Worked exercise: finding the biaxial strain in the (0001) plane that gives Al3Cu2 (P-3m1) a chosen density

Our target is a density of 4.589 g/cm³ for Al3Cu2 (P-3m1), with a tolerance of 0.020 g/cm³. The quantity to vary is the biaxial strain in the (0001) plane. Calculations are done with r2SCAN in the unnamed code. Only the settings -2, -1, 0, +1 and +2 % are available for the calculations.

A first calculation at 0 % yields 4.748 g/cm³.

The value so far is too high. We know that stretching a crystal usually lowers its density. This tells us which side to search. The next setting is +1 %, and it gives 4.669 g/cm³.

The linear estimate is +2.0 %. Of the available settings, +2 % is nearest. It yields 4.592 g/cm³.

The result agrees with the target 4.589 g/cm³ within the tolerance. We stop after three runs.